The aim is to identify which of 10 crystals with the cubic Laves structure has a lattice parameter a of 7.3735 Å, to within 0.0300 Å. The lattice parameter a is calculated with PBE in GPAW, one candidate at a time.

The table below gives the mean atomic mass of the candidates, known before the search begins.

| candidate | mean atomic mass (u) |
|---|---|
| CaPd2 | 84.31 |
| Zn2Cu | 64.77 |
| CaNi2 | 52.49 |
| LuAl2 | 76.31 |
| CsZn2 | 87.89 |
| CaPt2 | 143.41 |
| LaNi2 | 85.43 |
| HfAl2 | 77.48 |
| BeCu2 | 45.37 |
| ScIr2 | 143.13 |

Among crystals with the cubic Laves structure, a higher mean atomic mass has generally been found to accompany a larger lattice parameter a in earlier results. The selection of candidates is guided accordingly. The calculation for CaNi2, taken first, gives 7.2013 Å. To raise the result, a candidate with a higher mean atomic mass is selected, namely Zn2Cu (64.77 u). It yields 6.9679 Å. The result for Zn2Cu moved away from the target, contrary to the rule of thumb, which shows that the mean atomic mass is not the only factor. Since the result falls short of the target, the next candidate is chosen with a higher mean atomic mass. This is LaNi2, with a mean atomic mass of 85.43 u, and its calculation yields 7.3767 Å. With this result, the crystal sought has been found, the target of 7.3735 Å having been met after three runs.